The search determines the biaxial strain in the (100) plane at which the minimum direct gap of MgZnCl4 (C2/m) reaches 5.32 eV to within 0.01 eV, using r2SCAN+D4 calculations in the unnamed plane-wave code. The calculations use structures relaxed earlier with PBE+D3(BJ). Results are available solely for -1.6, -0.8, 0, +0.8 and +1.6 %.

Initially, at −1.6 %, the value is 5.35 eV.

A value above the target at the outermost setting leaves settings on one side only. The next, 0 %, yields 5.24 eV.

By a straight line through the two latest runs, the target lies at about −1.16 %, so −0.8 % is next, giving 5.32 eV.

As this lies within the tolerance, no further runs are needed. The search took three runs.

The following table lists all runs in chronological order.

| strain (%) | minimum direct gap (eV) |
|---|---|
| −1.6 | 5.35 |
| 0 | 5.24 |
| −0.8 | 5.32 |